This section determines the biaxial strain in the (100) plane at which ZrGeO4 (Pmn2_1) has a mean nearest-neighbour distance of 1.99 Å, within 0.01 Å, using MS2 in VASP 6.6.1. Runs are restricted to -1.5, 0, +1.5 and +3 %, and no intermediate settings can be computed.

The first run, at 0 %, gives 1.95 Å.

So far the value is too low. Since stretching a crystal usually moves its atoms apart, the next setting lies on the side that corrects this, and +1.5 % gives 1.97 Å.

From a linear estimate through the last two runs, the target lies at about +3.0 %. The closest setting, +3 %, gives 1.99 Å.

With this, the search is complete after three runs.